The biaxial strain in the (0001) plane required for a chosen volume per atom in Ti2NbN3 (P-3m1)

Our task is to locate the biaxial strain in the (0001) plane that brings the volume per atom of Ti2NbN3 (P-3m1) to 10.04 Å³, within 0.01 Å³, by means of PBE calculations in CP2K. Runs may be carried out at -1.5, -1, -0.5 and 0 %, and at no other settings.

Starting at 0 %, we obtain 10.06 Å³. We know from physics that stretching a crystal usually gives it more volume. With the present value too high, the appropriate next setting is -1 %, and the calculation there gives 9.95 Å³. The target lies between the results at -1 % and 0 %. We therefore try -0.5 %, which lies between them, and obtain 10.00 Å³. No available setting meets the target of 10.04 Å³. It lies between the results for the neighbouring settings -0.5 % and 0 %, but both fall outside the tolerance. The nearest result is that for 0 %, namely 10.06 Å³, and linear interpolation places the target at about -0.17 %.